### Search for the isotropic strain that gives KZnF3 (cubic perovskite) a target volume per atom

The isotropic strain is to be found at which KZnF3 (cubic perovskite) has a volume per atom of 12.9 Å³, within 0.1 Å³. Calculations are done with PBE in the unnamed code. Calculations are possible at -3, -2.4, -1.8, -1.2, -0.6 and 0 % and at no other setting.

A first run at 0 % gives 14.1 Å³. So far the result is too high. It is known that a stretched lattice has more volume per atom. The next setting was therefore −0.6 %, which gave 13.8 Å³. A linear estimate from the last two runs puts the target near −2.40 %. The closest setting available is −2.4 %, which gives 13.1 Å³. The last two runs, joined by a straight line, point to about −2.91 %. At −3 %, the nearest available, 12.8 Å³ is obtained. The target is reached within the tolerance, and the search is stopped.